## Locating the biaxial strain in the (001) plane at which ZrPbS (P4/nmm) attains a prescribed density

The question here is at which biaxial strain in the (001) plane the density of ZrPbS (P4/nmm) reaches 9.124 g/cm³, within 0.030 g/cm³, and calculations with PET-OMAD-S in UPET are used to answer it. It should be kept in mind that the available settings are restricted to -4.5, -3, -1.5 and 0 %, and no calculation can be performed between or beyond them.

A first calculation at 0 % yields 8.555 g/cm³. It is known that stretching a crystal usually lowers its density. With the current value too low, this fixes the side on which the search must continue, and the run with -1.5 % returned 8.740 g/cm³.

A straight line through the last two runs reaches the target at about -4.6 %. The nearest available setting is -4.5 %, which gives 9.135 g/cm³. That is close enough to 9.124 g/cm³, so no further run is needed.